The task is to find, among 16 crystals of space group Cm, one whose maximum zone-centre phonon frequency without LO shift is 643 cm⁻¹ within 20 cm⁻¹. The maximum zone-centre phonon frequency without LO shift comes from SevenNet-0 calculations in SevenNet, run for one candidate at a time. Here is the mean nearest-neighbour distance of each candidate, taken from earlier calculations:

```
candidate	mean nearest-neighbour distance (Å)
Si7Ge4C	2.2483
Hf2TiVO8	1.9146
In3SbAsP	2.6525
Fe2CoNi	2.4436
Fe2CoPtB2	2.0877
TaWMo2P4	2.4527
TaNb3W4Mo4	2.7074
Lu2AlGaO6	1.9348
Al2In3BN6	1.8672
Fe2CoPdB2	2.0869
AlIn5Sb6	2.8157
AlIn4AsP4	2.5073
Zn4TeSe3	2.5141
Fe2Co3Ni	2.3916
Sc2Al3InCu3O12	1.9467
Ge11C	2.3251
```

Among crystals of space group Cm, a larger mean nearest-neighbour distance has mostly gone with a lower maximum zone-centre phonon frequency without LO shift in earlier results, so the next candidate is chosen accordingly.

Starting with Ge11C, the calculated maximum zone-centre phonon frequency without LO shift is 528 cm⁻¹. Too low. The next candidate is Si7Ge4C, whose mean nearest-neighbour distance is smaller at 2.2483 Å, and it gives 596 cm⁻¹. Drawing a straight line through the last two results gives a mean nearest-neighbour distance of roughly 2.1952 Å. The closest remaining match is Fe2CoPtB2 at 2.0877 Å, with a result of 615 cm⁻¹. Since the value falls short, a candidate with a smaller mean nearest-neighbour distance comes next. That is Fe2CoPdB2 (2.0869 Å), which gives 656 cm⁻¹. That matches the target within the tolerance, so the search stops with this crystal.